The goal is the pressure at which Zn4SeS3 (P-43m) has a mean nearest-neighbour distance of 2.3050 Å, to within 0.0050 Å. Each run uses rSCAN in GPAW. Only 0, 5, 10 and 15 GPa are open to calculation.

At 0 GPa, the result is 2.3485 Å.

So far the result is too high. We know that pressure usually brings the atoms closer together. That points to 10 GPa, which gives 2.2683 Å.

Assuming a straight line through the last two runs, the target falls at about 5.4 GPa. The nearest setting, 5 GPa, gives 2.3038 Å.

That is within the tolerance, so no further run is needed. Total: three runs.